## Finding the biaxial strain in the (010) plane that gives AlInSbP (Pmm2) a target in-plane stress

The task is to find the biaxial strain in the (010) plane that gives AlInSbP (Pmm2) an in-plane stress of 0.780 GPa, to within 0.200 GPa. The runs use PBE in GPAW. Calculations are available only at the following settings: -1.5, -0.75, +0.75 and +1.5 %.

We start at +1.5 % and obtain 1.616 GPa. The value so far is too high. Since more stretching needs more tensile stress, the next run moves to +0.75 %, which gives 0.820 GPa. The result is close enough to the target of 0.780 GPa, and the search stops here.